### Finding the thickness of a film with (0001) faces that gives In2O3 (R-3c) the wanted minimum direct gap

Question: which thickness of a film with (0001) faces brings the minimum direct gap of In2O3 (R-3c) to 1.459 eV, within 0.020 eV? We use PBE calculations in CP2K 2026.2 to find out. Only the settings 7.3, 9.7, 12.1 and 14.6 Å can be used for the runs.

The first run is at 9.7 Å. It gives 1.259 eV. The value is too low. We do not yet know the direction. A second run at 7.3 Å gives 1.450 eV. The result at 7.3 Å is 1.450 eV. This is close enough to 1.459 eV, so we stop here.